### Search for a target Fermi velocity among crystals that contain nitrogen

Which of 10 crystals that contain nitrogen has a Fermi velocity of 5.20 ×10⁵ m/s, within 0.20 ×10⁵ m/s? To answer this, the Fermi velocity is computed with r2SCAN+SOC, using the unnamed code, for one candidate at a time. The atomic positions and cell shapes were optimized in advance with another method, r2SCAN. Each candidate's mean atomic mass is known beforehand and appears in the following table.

```
candidate        mean atomic mass (u)
Sr2N (R-3m)                     63.08
VWN2 (Imm2)                     65.70
In2AsN (R3m)                    79.64
Ba2N (R-3m)                     96.22
ZrTiN2 (P4/mmm)                 41.78
Ca2N (R-3m)                     31.39
TaNbN2 (P3m1)                   75.47
TiMoCN (R3m)                    42.46
YZrN2 (R-3m)                    52.04
TiWCN (R3m)                     64.43
```

The choice is guided by earlier results for crystals that contain nitrogen, in which a higher mean atomic mass was mostly accompanied by a lower Fermi velocity. Starting with Ba2N, the search obtains a Fermi velocity of 3.16 ×10⁵ m/s. This is too low, so the next candidate should have a lower mean atomic mass: In2AsN, with 79.64 u. It gives 3.58 ×10⁵ m/s. The result lies below the target, so the search turns to Sr2N, whose mean atomic mass of 63.08 u is lower. Its calculated value is 5.19 ×10⁵ m/s. Since this result is within the tolerance of the target value, the search among the candidates is complete.